## A survey of crystals that contain oxygen for a chosen density

We search among 13 crystals that contain oxygen for one whose density equals 4.63 g/cm³ to within 0.10 g/cm³. Each candidate is calculated in turn, using SevenNet-l3i5 in SevenNet. The following table gives the known mean atomic mass of each candidate.

```
candidate            mean atomic mass (u)
TiTaO4 (I4_1md)                     48.80
Sr2ZrPbO6 (P4/mmm)                  56.97
Mg3In2O5F2 (I4/mmm)                 35.05
Ca2ZrSnO6 (Pmm2)                    38.61
Sr4PtO6 (R-3c)                      58.32
KLaTiO4 (I4mm)                      41.41
SrTiBi2O6 (R32)                     64.94
Mg4CdO5 (R-3m)                      28.96
BaAlGaO3F2 (P-62c)                  40.00
TaSbO5 (Amm2)                       54.67
Hf3TiO8 (Immm)                      59.28
ZnCd3O4 (Pm-3m)                     58.33
Lu2TaPO8 (Cm)                       57.49
```

Among crystals that contain oxygen, a higher mean atomic mass has mostly gone together with a higher density in earlier results, and the search uses this to decide which candidate to try.

Taking Lu2TaPO8 first, we obtain 8.33 g/cm³.

Since the value lies above the target, we turn to a crystal with a lower mean atomic mass, namely Mg4CdO5 with 28.96 u, and obtain 4.62 g/cm³.

This crystal is therefore the one the search was looking for.